This section shows how to search a set of 10 crystals that contain oxygen for a band gap of 3.0 eV, within 0.1 eV. The band gap of each candidate is calculated in turn with PBE in VASP 6.6.1. These calculations start from crystal structures that had been relaxed with r2SCAN. Before we begin, we collect the known values of mean atomic mass for all candidates in a table.

```
candidate         structure  mean atomic mass (u)
YScO3                I4/mcm                  36.4
Zr3TiO8              P4/mmm                  37.5
Y2Si2O7              P2_1/c                  31.5
Ba2SnPbO6            P4/mmm                  69.7
LaAgO3     cubic perovskite                  59.0
La3NbO7                Cmcm                  56.5
Ba3In2O6             I4/mmm                  67.1
LuTaO4                P-4m2                  70.0
Ba2ZrTiO6            P4/mmm                  51.0
Ta2O5                I4/mmm                  63.1
```

To choose among the candidates, we can draw on earlier results for crystals that contain oxygen. In these, crystals with a higher mean atomic mass mostly have a smaller band gap.

Our starting candidate is Ba3In2O6, whose band gap is found to be 1.0 eV. We are below the target, so we look for a lower mean atomic mass. The choice falls on Ba2ZrTiO6, with 51.0 u, which gives 2.3 eV. The result lies below the target. We therefore turn to Zr3TiO8, which has a lower mean atomic mass of 37.5 u, and obtain 1.5 eV. Contrary to the rule of thumb, Zr3TiO8 moves the result away from the target. We should keep in mind that other factors besides the mean atomic mass play a part. Since the value is too low, the next candidate should have a lower mean atomic mass. We take Y2Si2O7 (31.5 u) and find 5.1 eV. A straight line through the last two results places the target at a mean atomic mass of about 35.0 u. Of the remaining candidates, YScO3 comes nearest, with 36.4 u, and it gives 3.0 eV. Its value matches the target of 3.0 eV within the tolerance, so this crystal is the one we sought.